The question was which of 16 crystals that contain titanium has a Young's modulus of 177 GPa, within 7 GPa. The Young's modulus had to be calculated with SevenNet-l3i5 in SevenNet for one candidate at a time. For each candidate, the volume per atom has been calculated previously and is given in the following table.

| candidate | structure | volume per atom (Å³) |
|---|---|---|
| TiNbW2Si4 | Pmm2 | 15.0 |
| TiBiO3 | cubic perovskite | 12.3 |
| Ba2HfTiO6 | Fm-3m | 14.0 |
| HfTiTaNbO8 | Cmm2 | 12.1 |
| TiO2 | P6_222 | 20.2 |
| HfTi2NbO8 | Cmmm | 11.6 |
| TiSiO4 | F-43m | 21.0 |
| HfTiCO | R3m | 11.5 |
| TiMo7 | Cmmm | 16.0 |
| Ti3GaO6 | R3 | 10.6 |
| Zr3Ti3In2C2 | Pmmm | 17.1 |
| TiNbAlC | P-6m2 | 14.4 |
| Ti3NbAl2C2 | P-3m1 | 14.2 |
| ZrHfTi2N4 | Pmmm | 10.9 |
| HfTiNbVSi8 | Amm2 | 14.8 |
| TiMnPb2O6 | P4/mmm | 12.3 |

Among crystals that contain titanium, a larger volume per atom has mostly gone together with a lower Young's modulus in earlier results, and this guided the search.

For TiO2, the first candidate, the result was 24 GPa.

To bring the value up, the next crystal needed a smaller volume per atom. I took Ba2HfTiO6, with 14.0 Å³, and the result was 238 GPa.

A linear estimate from the last two results gives a volume per atom of about 15.8 Å³. The closest remaining candidate is TiMo7, with 16.0 Å³, which gave 104 GPa.

Since this falls short of the target, I turned to a crystal with a smaller volume per atom, namely Ti3NbAl2C2 (14.2 Å³), and obtained 182 GPa.

This crystal is therefore the one sought, found after four runs.